The target is a mean nearest-neighbour distance of 2.14 Å, within 0.02 Å, among 8 crystals of space group Amm2 that contain nitrogen. Each candidate is calculated in turn with PBEsol, using VASP.

Each candidate's mean atomic mass, known beforehand, is given in the following table.

```
candidate	mean atomic mass (u)
CuAgC4N6	25
Hf3Ti5N4	69
Ta2VN3	76
Ga2B2PN3	29
HfTa3CN3	97
Sc2InN3	41
Zr3Ti5N4	47
Al2GaInAsN3	44
```

Earlier results for crystals of space group Amm2 that contain nitrogen show that those with a higher mean atomic mass mostly have a larger mean nearest-neighbour distance. This guides the choice among the candidates.

The search opens with Al2GaInAsN3, whose mean nearest-neighbour distance comes out as 2.01 Å.

Since the result falls short of the target, Zr3Ti5N4 follows, its mean atomic mass being higher at 47 u. The result is 2.11 Å.

With the result too low, Hf3Ti5N4 is chosen for its higher mean atomic mass of 69 u. It returns 2.10 Å.

With Hf3Ti5N4, the result moves the wrong way, which shows that mean atomic mass alone does not decide the outcome. With the result too low, Ta2VN3 is chosen for its higher mean atomic mass of 76 u. It returns 2.15 Å.

With this result, the crystal sought has been found, and the search stops after four runs.